The search covers 13 crystals of space group P-3m1, looking for a density of 5.4 g/cm³ give or take 0.1 g/cm³. Each candidate is calculated in turn, with PET-OMat-S+D3(BJ) in UPET.

The table lists the mean atomic mass of each candidate, which is already known.

```
candidate  mean atomic mass (u)
MgBe2P2                    20.9
BaMg2Sb2                   85.9
CaMg2N2                    23.3
MgBe2N2                    14.1
ZrSnO4                     45.7
CaMg2Bi2                  101.3
ZrHf3S8                    73.6
La2SeO2                    77.8
MgBe2As2                   38.4
In2SeS                     85.2
Ga2InN3                    49.4
HfTiS4                     59.1
Hf2TiS6                    66.4
```

Earlier results for crystals of space group P-3m1 show that those with a higher mean atomic mass mostly have a higher density. This guides the choice here, though the rule is drawn from crystals of space group P-3m1 only.

For MgBe2As2, the first candidate, the density is 4.1 g/cm³.

Below the target, so the search moves to a higher mean atomic mass. Hf2TiS6, with 66.4 u, gives 5.4 g/cm³.

This crystal is the one sought. The search is complete after two runs.